This section determines the strain along [001] under uniaxial stress at which the mean nearest-neighbour distance of Ti2Ta2NbVC6 (Amm2) equals 2.092 Å to within 0.006 Å, using PBEsol calculations in Quantum ESPRESSO 7.5. Only the settings -4.5, -3, -1.5 and 0 % are accessible to the calculations.

At 0 %, the first calculation yields 2.129 Å. The current value is too high. It is known that stretching a crystal usually moves its atoms apart. The search therefore moves to −3 %, which yields 2.072 Å. From a linear estimate based on the last two runs, the target lies at about −1.9 %. The next run is therefore made at −1.5 %, the nearest available setting, and gives 2.104 Å. No available setting meets the tolerance. The neighbouring settings −3 % and −1.5 % bracket the target of 2.092 Å, and of these −1.5 % comes closest, with 2.104 Å. Interpolating linearly between them gives an estimate of about −2.1 %.